For GaAl3N4 (P3m1) I look for the share of Ga replaced by In that brings the volume per atom to 11.6 Å³ within 0.1 Å³. The runs are PBEsol calculations done in VASP. For this question I am restricted to runs at 0, 33.3, 66.7 and 100 %.

The first run, at 0 %, gives 10.7 Å³. The first run used a setting at one end of the available range, and its result was too low. Only the settings on one side of it are left, so I run 66.7 % next. It gives 11.3 Å³.

The change was in the right direction but too small, so I take 100 % next and obtain 11.6 Å³. The result falls inside the tolerance, and I stop the search at this point.